Runs with GLLB-SC in GPAW determine at which strain along [0001] under uniaxial stress the minimum direct gap of Cu6Hg3As4S12 (R3) comes to 1.25 eV, within 0.01 eV. Structures were relaxed beforehand with PBEsol. No settings other than -1.5, 0, +1.5 and +3 % are available for runs.

First run at 0 %: 1.22 eV. Too low, with no direction known from one run. A second run at +3 % yields 1.11 eV. The last two runs, joined by a straight line, put the target at about −0.8 %. The run at −1.5 %, nearest available, gives 1.25 eV. That is close enough to the target, so the search stops here.